Using PW91 in SIESTA, we calculate the electron affinity of 11 films with (100) faces one at a time until one reaches 3.372 eV, within 0.100 eV. The crystal structures entering these calculations had been relaxed with PBEsol in a prior step. For each candidate, the table below lists the band gap obtained in earlier calculations.

```json
[
  {"candidate": "Sc3Ga2N5(100)", "crystal structure": "C2/m", "film": "13.5 Å", "band gap (eV)": 0.8},
  {"candidate": "Si3C(100)", "crystal structure": "Pmn2_1", "film": "6.7 Å", "band gap (eV)": 0.2},
  {"candidate": "Mg4CdS5(100)", "crystal structure": "I-4m2", "film": "4.0 Å", "band gap (eV)": 3.2},
  {"candidate": "HfSnO4(100)", "crystal structure": "Cmmm", "film": "13.6 Å", "band gap (eV)": 1.5},
  {"candidate": "Li3PS4(100)", "crystal structure": "I-42m", "film": "13.9 Å", "band gap (eV)": 2.2},
  {"candidate": "Sr2ZrHfO6(100)", "crystal structure": "I4/m", "film": "11.5 Å", "band gap (eV)": 3.9},
  {"candidate": "SrZrO3(100)", "crystal structure": "Pnma", "film": "11.6 Å", "band gap (eV)": 3.6},
  {"candidate": "GaIn4Sb5(100)", "crystal structure": "Imm2", "film": "9.1 Å", "band gap (eV)": 0.8},
  {"candidate": "MgZnO2(100)", "crystal structure": "Pmn2_1", "film": "6.5 Å", "band gap (eV)": 2.4},
  {"candidate": "CsRbSe(100)", "crystal structure": "P4/nmm", "film": "11.5 Å", "band gap (eV)": 1.9},
  {"candidate": "YSc2InN4(100)", "crystal structure": "I-4m2", "film": "11.6 Å", "band gap (eV)": 1.0}
]
```

Earlier results for films with (100) faces show that those with a larger band gap mostly have a smaller electron affinity. This trend guides the choice among the candidates. For Mg4CdS5(100), the first candidate, the calculated electron affinity is 2.942 eV. As the value is too low, the next candidate should have a smaller band gap. For MgZnO2(100), with 2.4 eV, the calculation gives 3.324 eV. This crystal is therefore the one being looked for, and the search stops.